Calculations with PET-OMAD-S in UPET 0.3.1, done one candidate at a time, were used to find which of 17 films that contain indium has a surface energy of 1.04 J/m², within 0.04 J/m². For reference, here is the mean nearest-neighbour distance of every candidate, taken from earlier calculations:

| candidate | crystal structure | film | mean nearest-neighbour distance (Å) |
|---|---|---|---|
| Sc3In2N5(100) | C2/m | 18.4 Å | 2.1905 |
| In3SbAs2(11-20) | P3m1 | 4.4 Å | 2.6363 |
| NaIn(001) | Fd-3m | 3.7 Å | 3.0833 |
| AlGaInAs3(11-20) | P3m1 | 6.2 Å | 2.4769 |
| AlGa2In2As5(11-20) | R3m | 4.2 Å | 2.4681 |
| In2CO(11-20) | P-6m2 | 5.8 Å | 2.1837 |
| AlInO3(10-10) | P6_3/mmc | 8.5 Å | 1.9078 |
| InI(001) | Cmcm | 11.7 Å | 3.2001 |
| InTe(100) | C2/m | 11.5 Å | 2.9333 |
| ZnIn4P4S(11-20) | R3m | 8.2 Å | 2.4466 |
| Ga2In3As2P3(100) | Imm2 | 8.3 Å | 2.4634 |
| In2AsN(11-20) | P3m1 | 7.9 Å | 2.2376 |
| Ca2In(010) | Pnma | 8.0 Å | 3.1938 |
| ScInN2(110) | P4/mmm | 9.1 Å | 2.2154 |
| TiIn(110) | P4/mmm | 6.3 Å | 2.8962 |
| InP(10-10) | wurtzite | 7.1 Å | 2.4931 |
| In3Sb2As(11-20) | P3m1 | 9.0 Å | 2.7238 |

Previous results for films that contain indium say that a larger mean nearest-neighbour distance mostly means a lower surface energy, at least within this group. The search relies on that.

The first run, for InTe(100), gives 0.42 J/m². Too low, so next a crystal with a smaller mean nearest-neighbour distance: AlGaInAs3(11-20) (2.4769 Å), which gives 0.64 J/m². Since the value is too low, a smaller mean nearest-neighbour distance is needed. In2CO(11-20), with 2.1837 Å, gives 0.88 J/m². Linear estimate from the last two points: mean nearest-neighbour distance about 1.9882 Å. Nearest candidate left: AlInO3(10-10) at 1.9078 Å. Result: 1.07 J/m². This crystal meets the target within the tolerance. Total: four runs.